### Electron affinity of films that contain arsenic: search for a target value

To identify a crystal with an electron affinity of 3.9 eV (tolerance 0.1 eV) among 9 films that contain arsenic, candidates were calculated sequentially with PBE in the unnamed code.

Values of band gap for each candidate, from earlier calculations, are listed below.

```
candidate,crystal structure,film,band gap (eV)
Al4GaAs4P(11-20),R3m,4.0 Å,1.918
In4SbAs3(11-20),P3m1,11.1 Å,0.591
Al2Ga3SbAs4(010),Imm2,8.3 Å,0.836
CaLiAs(10-10),P-62m,6.2 Å,0.556
Ga4SbAs2P(010),Cm,6.2 Å,0.295
Ga6Sb3AsP2(10-10),P31m,6.2 Å,0.488
Ga5As4P(11-20),R3m,8.1 Å,1.116
Al3GaInAs5(11-20),R3m,4.1 Å,1.814
CsVAs2Te7(100),C2,5.3 Å,0.277
```

Earlier results show that electron affinities of films that contain arsenic mostly fall as their band gaps rise. The choice of candidates follows this.

1. For Al3GaInAs5(11-20), the first candidate, the calculated electron affinity is 3.6 eV.
2. Too low. Moving to a smaller band gap, the next run is Ga5As4P(11-20) (band gap 1.116 eV), with a result of 3.9 eV.

This is the required crystal. The search is complete after two runs.